Our candidates are 12 crystals of three elements. The goal is a maximum zone-centre phonon frequency without LO shift of 792.9 cm⁻¹, within 20.0 cm⁻¹. Each calculation uses r2SCAN+D3(BJ) in the unnamed code and covers one crystal.

From earlier calculations, each candidate has a known bulk modulus. The table collects them.

```
candidate	bulk modulus (GPa)
Al4Se3S (P3m1)	32
Al4AsP3 (Cm)	89
MgGeN2 (P3m1)	148
KNa2Cl3 (Immm)	25
TiSiO4 (Cmmm)	275
NaNbO3 (R-3)	92
Sc2Zr2O7 (Fd-3m)	182
MoSiSn (P3_212)	174
MgCuBi (half-Heusler)	68
Hg3SeS2 (Imm2)	58
Ga2TeSe (P-6m2)	28
SnSeS (P3m1)	34
```

Earlier results for crystals of three elements show that those with a higher bulk modulus mostly have a higher maximum zone-centre phonon frequency without LO shift. We use this to guide the choice.

First candidate: Hg3SeS2. Its maximum zone-centre phonon frequency without LO shift is 276.1 cm⁻¹. That is too low. So next we pick a crystal with a higher bulk modulus: Sc2Zr2O7, at 182 GPa. It gives 808.8 cm⁻¹. So the search ends here, after two runs. This is the crystal we wanted.